**Search over biaxial strain in the (11-20) plane for a target mean nearest-neighbour distance in MgZn3O4 (P3m1)**

The following runs, performed with optB88-vdW in SIESTA, seek the biaxial strain in the (11-20) plane that brings the mean nearest-neighbour distance of MgZn3O4 (P3m1) to 2.006 Å, with a tolerance of 0.001 Å. Calculations are available only at the following settings: -2.4, -1.2, 0, +1.2 and +2.4 %.

A first calculation at -1.2 % returns 1.985 Å.

So far the result is too low. It is known that stretching a crystal usually moves its atoms apart. The search therefore moves to +1.2 %, which yields 1.999 Å.

Linear estimation from the two latest results suggests a setting of about +2.4 %. The nearest one available, +2.4 %, returns 2.006 Å.

The result is within the tolerance, so no further run is needed. In total, three runs were made.